Which of these 11 crystals of space group I-4m2 has a maximum zone-centre phonon frequency without LO shift of 87.3 cm⁻¹, to within 20.0 cm⁻¹? We work through them one at a time with PET-OMat-S in UPET. For each candidate, the mean nearest-neighbour distance is known from earlier calculations and is given in the following table.

\begin{tabular}{lr}
\hline
candidate & mean nearest-neighbour distance (Å) \\
\hline
ZrPdRuSi2 & 2.495 \\
ZrNiRuSi2 & 2.455 \\
Mo3Ge5Sn2 & 2.547 \\
Al2Ga2InP5 & 2.408 \\
BaMgTa2N4 & 2.158 \\
AlGa2PN2 & 2.038 \\
ZrPtRuSi2 & 2.496 \\
GaB2PN2 & 1.785 \\
AlB2AsP2 & 2.097 \\
TiAlAgRu & 2.672 \\
SnBi & 3.233 \\
\hline
\end{tabular}

To pick candidates we lean on earlier results for crystals of space group I-4m2: those with a larger mean nearest-neighbour distance mostly have a lower maximum zone-centre phonon frequency without LO shift.

First up is Mo3Ge5Sn2, with a result of 370.2 cm⁻¹. That is too high, so next we take a crystal with a larger mean nearest-neighbour distance: SnBi, whose mean nearest-neighbour distance is 3.233 Å. It gives 75.4 cm⁻¹. The result lies within the tolerance, so this crystal is the one we wanted.